**Finding the strain along [001] under uniaxial stress at which Ba2ZrNbO6 (P4/mmm) has the desired volume per atom**

The aim is to find the strain along [001] under uniaxial stress at which the volume per atom of Ba2ZrNbO6 (P4/mmm) comes to 14.53 Å³, within 0.02 Å³. Calculations with PBE in VASP are used for this. The available settings are limited to -4.5, -3, -1.5 and 0 %, and no runs can be made at other values.

A first run is made at 0 %. It gives 14.65 Å³. The value obtained is too high. Physically, stretching a crystal usually gives it more volume. The search accordingly proceeds to −3 %, with a result of 14.42 Å³. By a linear estimate from the last two runs, the target lies near −1.6 %. The closest available setting, −1.5 %, gives 14.53 Å³. Since this is within the tolerance, the search is closed, having taken three runs in total.

All runs described above are listed below in the order in which they were made.

| strain (%) | volume per atom (Å³) |
|---|---|
| 0 | 14.65 |
| −3 | 14.42 |
| −1.5 | 14.53 |